# The biaxial strain in the (0001) plane at which Si2GeSnO8 (P3) reaches a target volume per atom

We look for the biaxial strain in the (0001) plane at which the volume per atom of Si2GeSnO8 (P3) reaches 18.85 Å³ within 0.04 Å³, and answer this with PBE calculations in VASP. Only the settings 0, +0.8, +1.6 and +2.4 % are open to calculation.

We start at 0 % and obtain 18.34 Å³. So far the result is too low, and stretching a crystal usually gives it more volume. The search therefore continues with +0.8 % and obtains 18.58 Å³. From a linear estimate through the last two runs, the target lies at about +1.70 %. The closest setting we can use is +1.6 %, which gives 18.83 Å³. The result meets the target within the tolerance, and the search stops after three runs.

The following table summarises all of these runs in the sequence in which they are carried out.

| strain (%) | volume per atom (Å³) |
|---|---|
| 0 | 18.34 |
| 0.8 | 18.58 |
| 1.6 | 18.83 |